This search concerned the biaxial strain in the (001) plane needed for TiTa2NbC4 (Cmmm) to reach a mean nearest-neighbour distance of 2.2220 Å, within 0.0020 Å. The mean nearest-neighbour distance was calculated with PBE, using CP2K. Only the settings -1.6, -0.8, 0, +0.8 and +1.6 % were available for the runs.

Starting at 0 %, the first result was 2.2076 Å.

At this stage the result was too low. It is known that stretching a crystal usually moves its atoms apart, so the search moved to +1.6 %. There the value was 2.2220 Å. This met the target within the tolerance, which concluded the search.